Here, 9 crystals of two elements are candidates. One of them should have an elastic constant C11 of 396.70 GPa, within 20.00 GPa. The candidates are calculated one by one with PBE+SOC, using the unnamed plane-wave code.

For each candidate, volume per atom has already been calculated. The results are given in the table.

```
candidate,structure,volume per atom (Å³)
TlCl,rock salt,34.55
TiC,rock salt,10.17
TlBr,rock salt,38.47
NbC,rock salt,11.28
CdSe,wurtzite,29.74
ScN,rock salt,11.48
NbN,rock salt,10.80
BaSr3,Fm-3m,56.34
TlI,rock salt,44.67
```

Earlier results are available for crystals of two elements. They show that those with a larger volume per atom mostly have a lower elastic constant C11, and the candidates are chosen accordingly.

1. First, TlI is calculated. The result is 32.21 GPa.
2. This is too low. So a crystal with a smaller volume per atom is taken next: CdSe, with 29.74 Å³. It gives 65.39 GPa.
3. Too low a value is found. Next comes TiC, whose volume per atom is smaller, at 10.17 Å³. The result is 513.17 GPa.
4. The target is placed at a volume per atom of about 15.26 Å³ by a straight line. The nearest candidate left is ScN, with 11.48 Å³. It gives 388.14 GPa.

The target of 396.70 GPa is met by this crystal. The search stops here.